MACE-MPA-0 calculations in MACE are run one candidate at a time to find which of 11 crystals of space group P6_3/mmc has a Young's modulus of 69.5 GPa, within 10.0 GPa.

Values of the volume per atom from earlier calculations are collected below for all candidates.

| candidate | volume per atom (Å³) |
|---|---|
| AlInCu2O5 | 11.6 |
| ScZn4AlO7 | 11.7 |
| NdAlAu | 22.7 |
| RbMgBO3 | 12.0 |
| ZrMoN2 | 11.1 |
| TaB2 | 9.7 |
| Sr4AuPt3As4 | 24.3 |
| Na2AgSn | 26.3 |
| VCoGe | 12.4 |
| LaTiPb | 25.8 |
| SrO | 21.1 |

Earlier results for crystals of space group P6_3/mmc show that those with a larger volume per atom mostly have a lower Young's modulus, and this guides the choice. The first candidate is TaB2, with a Young's modulus of 575.0 GPa. Na2AgSn follows, as its volume per atom of 26.3 Å³ is larger and the last result was too high. The result is 31.3 GPa. Using a straight line through the last two results, the target volume per atom is about 25.1 Å³. Among the remaining candidates LaTiPb is closest, at 25.8 Å³, and yields 73.3 GPa. The target of 69.5 GPa is met by LaTiPb, with 73.3 GPa, after three runs.